### The strain along [100] under uniaxial stress at which Na4SeSO8 (F222) reaches the band gap I was after

Using r2SCAN in VASP, I looked for the strain along [100] under uniaxial stress at which the band gap of Na4SeSO8 (F222) equals 4.70 eV to within 0.01 eV. I could only run the calculations at -3.6, -2.4, -1.2 and 0 %, so the answer has to come from those settings.

I began with 0 %, which gives 4.64 eV. Because I had started at an extreme setting and fallen short, there was only one direction left to go. I moved to -2.4 % and obtained 4.70 eV. This falls within the tolerance, and I stopped there.